Screening crystals that contain titanium for a chosen effective electron mass

We are looking for an effective electron mass of 0.898 mₑ, within 0.070 mₑ, among 11 crystals that contain titanium. The effective electron mass is calculated for one crystal at a time, with PBEsol in GPAW 26.7.0. All crystal structures were first relaxed with PBE, and the calculations were then done on those structures.

We start from the minimum direct gap of the candidates, which earlier calculations provide:

| candidate | minimum direct gap (eV) |
|---|---|
| BaTiAl2O6 (P4/mmm) | 0.838 |
| ZrTiO4 (P4/nbm) | 2.930 |
| Mg2TiSiO6 (R3) | 3.438 |
| ZrHfTiO6 (P3m1) | 1.959 |
| TiO2 (P3_221) | 3.397 |
| TiSiO4 (P-3m1) | 3.249 |
| TiSiC2 (P-4m2) | 0.355 |
| Ba2TiPbO6 (P4mm) | 1.202 |
| HfTiZn2O6 (C2/m) | 2.448 |
| LiZrTiBiO6 (Cm) | 3.143 |
| Ti2N2O (Cmc2_1) | 2.116 |

To choose the next candidate, we use a trend from earlier results for crystals that contain titanium: where the minimum direct gap is larger, the effective electron mass is mostly larger too. Starting with Mg2TiSiO6, we get 2.019 mₑ. Too high a result points to a smaller minimum direct gap, and Ti2N2O, at 2.116 eV, is calculated next, yielding 0.935 mₑ. This crystal fits the target, and the search is done.